To find the biaxial strain in the (001) plane at which the mean nearest-neighbour distance of ZnHg3Te4 (P-4m2) comes to 2.7083 Å within 0.0010 Å, we ran LDA calculations in GPAW. The possible settings were -1.2, 0, +1.2 and +2.4 %, and runs were restricted to these.

Starting at 0 %, we obtained 2.7157 Å. Because stretching a crystal usually moves its atoms apart and the last result was too high, the next setting followed directly: -1.2 %. Its run gave 2.7083 Å. This was within the tolerance, so the search ended after two runs.